Candidates: 10 crystals of space group R3m. Target mean nearest-neighbour distance: 2.478 Å, within 0.040 Å. Method: PBEsol in VASP, one candidate at a time.

The mean atomic mass of all candidates is already at hand:

```
candidate    mean atomic mass (u)
GdYPt2Sb2                  146.64
Mg4ZnCd3Te8                 95.04
Ga2In3As5                   85.85
LiAlTe2                     72.28
Al5Sb2As2P                  55.92
WMoB4                       53.84
GaInCuO4                    44.58
TlBiTeSe                   154.98
NbSiC2                      36.25
ZnPb4Te4Se                 148.36
```

For crystals of space group R3m, mean atomic mass and mean nearest-neighbour distance tend to rise together. Earlier results show a higher mean atomic mass mostly paired with a larger mean nearest-neighbour distance. This steers the choice.

First up: WMoB4, with a calculated mean nearest-neighbour distance of 1.931 Å. The result is too low. Next is Mg4ZnCd3Te8, with a higher mean atomic mass (95.04 u). It gives 2.743 Å. The linear estimate calls for a mean atomic mass near 81.59 u. The closest remaining candidate is Ga2In3As5, with 85.85 u. The result is 2.525 Å. Linear estimate for the mean atomic mass: about 83.87 u. Nearest remaining candidate: LiAlTe2, at 72.28 u. Result: 2.583 Å. The result for LiAlTe2 moved away from the target. This goes against the rule of thumb. The mean atomic mass alone does not decide the outcome. Because the result is too high, Al5Sb2As2P is calculated next. Its mean atomic mass of 55.92 u is lower, and it yields 2.479 Å. This crystal fits the requirement. No further candidates are needed.